### A search among point defects in crystals that contain lithium for a given substitution energy

The goal is a substitution energy of 1.16 eV, within 0.20 eV, among 14 point defects in crystals that contain lithium. The candidates are calculated one by one with PBEsol in the unnamed plane-wave code.

The table below collects the change in volume per atom for every candidate, taken from earlier calculations.

| candidate | crystal structure | defect | change in volume (%) |
|---|---|---|---|
| LiCr3O8 | Pnnm | Be-doped, cell of 48 atoms | -0.7 |
| Li7Mg | P-6m2 | Ag-doped, cell of 48 atoms | -2.0 |
| LiFeP | P4/nmm | Pt-doped, cell of 24 atoms | 2.5 |
| LiNbO3 | R3c | B-doped, cell of 40 atoms | -1.4 |
| LiTaO3 | R3c | B-doped, cell of 40 atoms | -1.1 |
| NaLiAsPN4 | I-4 | C-doped, cell of 32 atoms | 1.3 |
| LiPd2Sn | Heusler | Zn-doped, cell of 32 atoms | 0.5 |
| CaLiSn | P-6m2 | Cd-doped, cell of 36 atoms | 0.2 |
| LiMg6MnO8 | P4/mmm | Cl-doped, cell of 32 atoms | 5.9 |
| Li4MgHg2Ge | R3m | Ag-doped, cell of 32 atoms | -1.0 |
| Li2MnO3 | C2/m | P-doped, cell of 36 atoms | 4.8 |
| Ac4LiHgGe2 | R-3m | Mg-doped, cell of 32 atoms | 0.0 |
| Li2FeCoO4 | R-3m | Cd-doped, cell of 32 atoms | 5.0 |
| Li2PNO2 | Cmc2_1 | Ge-doped, cell of 36 atoms | 2.9 |

For point defects in crystals that contain lithium, earlier results suggest that the change in volume per atom and the substitution energy mostly rise together, so those with a larger change in volume per atom tend to have a higher substitution energy. This guides the choice.

The search begins with Ag-doped Li4MgHg2Ge, at 0.32 eV.

Below target. The next choice is Mg-doped Ac4LiHgGe2, with a larger change in volume per atom of 0.0 %. Its result is 1.10 eV.

With this result the search is complete, as this crystal is the one we set out to find.